Searching single layers for a target band gap

Which of 8 single layers has a band gap of 0.82 eV, within 0.04 eV? You calculate the band gap for one candidate at a time with HSE06+D3 in VASP. For each candidate we already know the mean nearest-neighbour distance from previous calculations, as the table shows.

| candidate | mean nearest-neighbour distance (Å) |
|---|---|
| Ga2Se5 | 2.42 |
| Bi2Te3 | 3.08 |
| HfW2O8 | 1.79 |
| ZrSn3Se8 | 2.69 |
| Sn4TeS7 | 2.59 |
| Mo2SeS3 | 2.40 |
| WMoS4 | 2.39 |
| SbS2 | 2.28 |

We pick candidates with a simple rule that holds for single layers: a larger mean nearest-neighbour distance usually comes with a smaller band gap.

The first candidate is Ga2Se5, and its band gap comes out as 2.33 eV.

The result lies above the target. You move to a larger mean nearest-neighbour distance and pick ZrSn3Se8 (2.69 Å), which yields 0.79 eV.

That matches the target of 0.82 eV, and the search ends after two runs.